**Selecting from crystals that contain arsenic by estimated Vickers hardness**

Which of 13 crystals that contain arsenic has an estimated Vickers hardness of 5.82 GPa, within 0.07 GPa? We answer this one candidate at a time. Each calculation uses PET-OMAD-S in UPET 0.3.1.

The formation energies below are taken from earlier calculations, one per candidate.

| candidate | structure | formation energy (eV/atom) |
|---|---|---|
| GaIn2As3 | P3m1 | −0.2113 |
| Ga5InSbAs5 | P3m1 | −0.2401 |
| Al4As3P | P-43m | −0.4616 |
| AlGa4In3As8 | Pm | −0.2683 |
| AlInSbAs | P3m1 | −0.1577 |
| Al3SbAs2 | Imm2 | −0.3114 |
| In5AsP4 | Cm | −0.2007 |
| Ga7SbAs5P | R3m | −0.2776 |
| Ga5InAs2P4 | P1 | −0.3322 |
| AlIn5AsP5 | P1 | −0.2508 |
| AlGa7As5P3 | Cm | −0.3539 |
| Al6SbAs2P3 | P3m1 | −0.4108 |
| B4AsP3 | Cm | −0.3109 |

The choice rests on earlier results for crystals that contain arsenic. There, a higher formation energy mostly comes with a lower estimated Vickers hardness. GaIn2As3 is calculated first. Its estimated Vickers hardness is 4.14 GPa. The result lies below the target. So we move to a lower formation energy. AlIn5AsP5, with −0.2508 eV/atom, gives 4.58 GPa. A linear estimate asks for a formation energy of about −0.3621 eV/atom. Of the remaining crystals, AlGa7As5P3 is nearest, with −0.3539 eV/atom. This gives 5.94 GPa. A straight line through the last two results puts the target at a formation energy of about −0.3448 eV/atom. Among those left, Ga5InAs2P4 comes nearest, at −0.3322 eV/atom. It gives 5.84 GPa. This crystal fits. The search is complete after four runs.